### Ionisation energy of AlP (wurtzite) as a function of thickness of a film with (10-10) faces

Runs with r2SCAN in VASP 6.6.1 are used to find the thickness of a film with (10-10) faces at which AlP (wurtzite) reaches an ionisation energy of 5.900 eV. A deviation of up to 0.002 eV is accepted. Calculations can be done for 6.7, 10, 13.4 and 16.7 Å and for no other setting.

The search begins with a run at 10 Å, which gives 5.926 eV.

Too high so far. To find the direction, we try 13.4 Å. The result is 5.905 eV.

The direction was right, the step too short. So we continue to 16.7 Å. The result is 5.901 eV.

This result meets the target. The search stops after three runs.